At which biaxial strain in the (001) plane does the volume per atom of BAs (zinc blende) come to 13.96 Å³, within 0.03 Å³? The search answers this with PBE calculations in GPAW 26.7.0. Calculations are available only at -2.4, -1.6, -0.8 and 0 %.

The starting point is -0.8 %. There the value is 13.77 Å³. A result that is too low calls for a change of setting. The change is chosen because stretching a crystal usually gives it more volume. 0 % is taken next. It yields 13.94 Å³. The target of 13.96 Å³ is reached within the tolerance. The search ends after two runs.